I searched 14 crystals of four elements for one with a maximum zone-centre phonon frequency without LO shift of 345.52 cm⁻¹, allowing 20.00 cm⁻¹ either way. The maximum zone-centre phonon frequency without LO shift of each candidate came from a separate PET-OMat-S calculation in UPET 0.3.1. The table below lists the volume per atom for each candidate, as known from earlier calculations.

| candidate | volume per atom (Å³) |
|---|---|
| FeRuBi2O6 (R3) | 13.2 |
| La2TiBiO6 (Fm-3m) | 14.9 |
| AlInB2N4 (P-4m2) | 9.2 |
| MgPb3Te2Se2 (P3m1) | 39.7 |
| Co2CuAuAs2 (P-4m2) | 14.6 |
| Mg2Zn2CdS5 (R3m) | 22.5 |
| ZrTi2VO8 (Cmm2) | 11.2 |
| Zr2PtWSi4 (Pm) | 16.6 |
| Cd4SnTe2S3 (I4mm) | 25.3 |
| Pt2Ir2SiGe3 (Pm) | 16.1 |
| AlGa3In2N6 (Pm) | 13.0 |
| Al4InSb2As3 (R3m) | 27.3 |
| CuAgAs2Te2 (Pmn2_1) | 27.5 |
| HfNbW2C3 (R3m) | 12.4 |

A helpful pattern from earlier work on crystals of four elements is that those with a larger volume per atom mostly have a lower maximum zone-centre phonon frequency without LO shift. We can use that to decide which candidate to try.

1. The search begins with La2TiBiO6. Its maximum zone-centre phonon frequency without LO shift is 741.59 cm⁻¹.
2. Too high, so the next choice is a crystal whose volume per atom is larger. That is Al4InSb2As3, at 27.3 Å³, and it comes out at 353.17 cm⁻¹.

This is close enough to the target of 345.52 cm⁻¹, so the search ends here, after two runs.